## Which of the crystals that contain scandium has the wanted volume per atom

The task is to find, among 9 crystals that contain scandium, a crystal with a volume per atom of 17.63 Å³, to within 0.40 Å³. Each candidate is calculated separately with PBEsol in CP2K.

The following table gives the known mean atomic mass for each candidate.

| candidate | mean atomic mass (u) |
|---|---|
| ScInGeO (R-3m) | 62.1 |
| ScAlP2 (P4/mmm) | 33.5 |
| ScAl2InSe6 (R3) | 68.8 |
| ScBiO3 (P3m1) | 60.4 |
| LuScNb2O8 (P2) | 44.5 |
| ScAl2GaSe6 (R3) | 64.2 |
| ScCuW2O8 (C2/c) | 50.3 |
| ScIrSb (P-62m) | 119.6 |
| ScPdSb (half-Heusler) | 91.0 |

For crystals that contain scandium, earlier results link a higher mean atomic mass to a larger volume per atom in most cases. The choice of candidates follows this rule. First we calculate ScPdSb: the volume per atom is 21.21 Å³. This is too high, so the next candidate has a lower mean atomic mass: ScAl2InSe6, with 68.8 u. It gives 22.85 Å³. ScAl2InSe6 went the wrong way relative to the target. The mean atomic mass does not tell the whole story, so the search continues. We need a lower value and therefore a lower mean atomic mass. The next candidate, ScAlP2 (33.5 u), yields 17.49 Å³. This is the crystal the search was looking for.